Biaxial strain in the (11-20) plane and the mean nearest-neighbour distance of NbAu2 (P6/mmm): locating a target value

We want the mean nearest-neighbour distance of NbAu2 (P6/mmm) to be 2.62 Å, within 0.01 Å. The question is which biaxial strain in the (11-20) plane gives this. Calculations with r2SCAN in VASP 6.6.1 answer it. Calculations are available only at -4.5, -3, -1.5 and 0 %.

The first run is at -1.5 %. It gives 2.69 Å. We have a value that is too high. It is known that stretching a crystal usually moves its atoms apart. This points to -3 % as the next setting. That run gives 2.66 Å. A linear estimate from the last two runs gives about -5.0 %. The nearest available setting is -4.5 %. There we get 2.62 Å. This value is close enough to the target of 2.62 Å. The search stops here.